The question is which of 10 crystals of space group R-3c that contain oxygen has a band gap of 2.383 eV, within 0.200 eV. I calculate the band gap with revPBE in GPAW 26.7.0, one candidate at a time. These values use structures that I first relax with r2SCAN.

The table below lists the mean atomic mass of each candidate, which is already known.

```
candidate  mean atomic mass (u)
MnCO3                      23.0
Ti2O3                      28.7
CaCO3                      20.0
NaNO3                      17.0
CdCO3                      34.5
Cr2O3                      30.4
MgCO3                      16.9
Bi2O3                      93.2
CaGeO3                     32.1
In2O3                      55.5
```

The choice follows a trend from earlier results for crystals of space group R-3c that contain oxygen: a higher mean atomic mass mostly comes with a smaller band gap. First comes Ti2O3. Its band gap is 0.000 eV. The result falls short, so a crystal with a lower mean atomic mass comes next. For MgCO3 (16.9 u) I get 5.181 eV. A straight line through the last two results puts the target at a mean atomic mass of about 23.3 u. Of the crystals left, MnCO3 comes nearest (23.0 u), and it gives 2.393 eV. It falls within the tolerance, so this crystal is the one, found after three runs.